**Finding the biaxial strain in the (001) plane at which Y2VPO8 (I-4m2) reaches a target volume per atom**

The question is at what biaxial strain in the (001) plane the volume per atom of Y2VPO8 (I-4m2) equals 12.589 Å³, give or take 0.040 Å³. Each run is an r2SCAN calculation in VASP 6.6.1. The available settings are -3, -2, -1 and 0 %, and no others.

Run one is at 0 % and yields 12.672 Å³. So far the result is too high. We know that stretching a crystal usually gives it more volume. That points to −2 %, which gives 12.313 Å³. The target is crossed somewhere between −2 % and 0 %, so we try −1 %. The result is 12.490 Å³. No setting meets the target. −1 % and 0 % are neighbours, and 12.589 Å³ lies between their results, but neither is within the tolerance. The closest is 0 %, at 12.672 Å³. A straight line between the two reaches 12.589 Å³ at about −0.5 %.